Here is how I searched 13 crystals that contain nitrogen for a quasiparticle mass enhancement of 1.040, within 0.010. The runs used PBEsol+DMFT in w2dynamics, one candidate at a time. The structures were relaxed first, with r2SCAN. These calculations used them as they were. The DMFT results are for the paramagnetic state at 600 K. From earlier calculations, the candidates have the following maximum lasting d-shell moments.

```
candidate   structure  max. lasting moment of a d shell (μB)
ZrTiW2N2         Amm2                                   0.10
TaNbN2           Pbcm                                   0.05
CuAsN2             C2                                   0.01
HfTi3N4          Pmmm                                   0.11
NbN         rock salt                                   0.11
TiTaVN3           P-6                                   0.16
Ta4Cr3RuN4       I4mm                                   0.30
ZrHfRuN3         P3m1                                   0.04
CuAsN2             P1                                   0.03
Zr2Ti2CN3         R3m                                   0.11
HfTi2NbN4      P4/mmm                                   0.10
HfNbMo2N4      P4/mmm                                   0.28
TiVN           P4/nmm                                   0.17
```

Earlier results help here. For crystals that contain nitrogen, those with a larger maximum lasting d-shell moment mostly show a larger quasiparticle mass enhancement. So the maximum lasting d-shell moment guides the search.

1. First up was HfTi3N4. The result was 1.185.
2. The result was above the target. So I went to a smaller maximum lasting d-shell moment and chose CuAsN2 (C2) (0.01 μB). That gave 1.000.
3. Drawing a straight line through the last two points gives a maximum lasting d-shell moment of roughly 0.03 μB. CuAsN2 (P1), at 0.03 μB, is the nearest one left. It gave 1.006.
4. The result was below the target. So I went to a larger maximum lasting d-shell moment and chose TaNbN2 (0.05 μB). That gave 1.038.

That matches 1.040 within the tolerance. This is the one. It took four runs.